The task is to find which of 11 crystals that contain nitrogen has a mean nearest-neighbour distance of 1.6822 Å, within 0.0200 Å. The mean nearest-neighbour distance is calculated for one candidate at a time with HSE06+D3 in VASP 6.6.1. The candidates and their known mean atomic mass are listed below.

| candidate | structure | mean atomic mass (u) |
|---|---|---|
| TeH5C5N3 | P-1 | 16.8 |
| CdH14C14N2Cl2O | P-1 | 12.0 |
| AsPN2F4 | Cm | 26.2 |
| HC4BrN | P-1 | 20.4 |
| H2SeC4N | P2_1/c | 17.9 |
| GaBN2 | P-6m2 | 27.1 |
| CuC2N3 | Cmcm | 21.6 |
| ZnH14C14N2Cl2O | P-1 | 10.7 |
| H4SeCN2 | P2_12_12 | 15.4 |
| SnH22C16Br6N2F2 | P-1 | 17.9 |
| H4SeCN2 | Pmc2_1 | 15.4 |

Within crystals that contain nitrogen, earlier results associate a higher mean atomic mass mostly with a larger mean nearest-neighbour distance, which guides the choice.

H2SeC4N is calculated first. Its mean nearest-neighbour distance is 1.2806 Å. With the value too low, the next choice is GaBN2, whose mean atomic mass of 27.1 u is higher. The calculation gives 1.6819 Å. With this result the target of 1.6822 Å is met within the tolerance, and the search among the crystals ends here.